This section describes a search over 12 films with (0001) faces. The target is an ionisation energy of 4.467 eV, with a tolerance of 0.080 eV, and each ionisation energy is computed with PBEsol in Quantum ESPRESSO, one candidate at a time. Before these calculations, the structures were relaxed with a different method, PBE.

From earlier calculations, the band gap of each candidate is already known. The values are listed below.

```
candidate,crystal structure,film,band gap (eV)
Ge3N4(0001),–,"8 Å, N at the surface",0.677
K3P(0001),P6_3/mmc,15.2 Å,0.237
Ge15P2N18(0001),–,"8 Å, P at the surface",0.939
Ge15As2N18(0001),–,"8 Å, As at the surface",0.888
Si(0001),P6_3/mmc,"15.9 Å, H-capped",0.566
Al2O3(0001),R-3c,8.7 Å,4.656
SnO2(0001),P3_121,12.8 Å,1.419
Si3N4(0001),P6_3/m,4.4 Å,1.232
MgSiO3(0001),R-3,9.1 Å,4.078
MgO(0001),P6_3/mmc,8.5 Å,3.272
Ge15Sb2N18(0001),–,"8 Å, Sb at the surface",0.705
In2O3(0001),R-3c,9.8 Å,1.278
```

To choose among the candidates, we relied on a trend seen in earlier results for films with (0001) faces: a larger band gap mostly comes with a higher ionisation energy. We start with Ge15As2N18(0001), which gives 5.554 eV. To bring the value down, we take K3P(0001), which has a smaller band gap (0.237 eV). This gives 2.115 eV. A linear estimate from the last two results gives a band gap of about 0.682 eV. The closest remaining candidate is Ge3N4(0001), at 0.677 eV. It gives 5.972 eV. A straight-line estimate through the latest two results gives a band gap of about 0.505 eV. Of the candidates not yet calculated, Si(0001) lies nearest, at 0.566 eV, and yields 4.486 eV. That matches the target of 4.467 eV, and the search stops after four runs.